For TaNb2Co8Mo (R3m), the biaxial strain in the (0001) plane is sought at which the in-plane stress equals 9.67 GPa within a tolerance of 1.00 GPa. The calculations use PBEsol in VASP. At settings other than -2, -1, +1 and +2 %, no runs could be done.

The calculation at -2 % serves as a starting point and gives -11.07 GPa. The current result is too low, and more stretching needs more tensile stress. This fixes the side on which the next setting is chosen. At +1 % the calculation gives 5.06 GPa.

A straight line fitted through the two latest points meets the target near +1.9 %. The closest setting available, +2 %, yields 9.51 GPa. Since this value satisfies the tolerance, the search terminates after three runs.